Adjusting pressure to bring CoNiRuSi6 (P3m1) to a target mean nearest-neighbour distance

Question: at which pressure does the mean nearest-neighbour distance of CoNiRuSi6 (P3m1) reach 2.2960 Å, within 0.0009 Å? I answer it with r2SCAN calculations in the unnamed plane-wave code. Runs are possible at 0, 1.5, 3 and 4.5 GPa only, so I have to work with those points.

Run 1, at 0 GPa, gives 2.3141 Å. The last result is too high, and pressure usually brings the atoms closer together. I therefore chose 3 GPa as the next setting. Result: 2.3016 Å. A straight line through the last two runs reaches the target at about 4.3 GPa. The nearest available setting is 4.5 GPa, which gives 2.2958 Å. The result matches the target of 2.2960 Å closely enough, so I end the search.